Choosing the biaxial strain in the (010) plane for a target minimum direct gap in ZrTi3O8 (P2/m)

This section looks for the biaxial strain in the (010) plane that brings the minimum direct gap of ZrTi3O8 (P2/m) to 2.089 eV within 0.004 eV. Each run is a PBEsol calculation in the unnamed plane-wave code. Calculations are limited to this set: -3, -2, -1 and 0 %.

At -1 %, our first calculation gives 2.058 eV. We are below the target and do not yet know which way to go, so we also run at -2 %. That gives 2.088 eV. That falls within the tolerance, so the search is finished.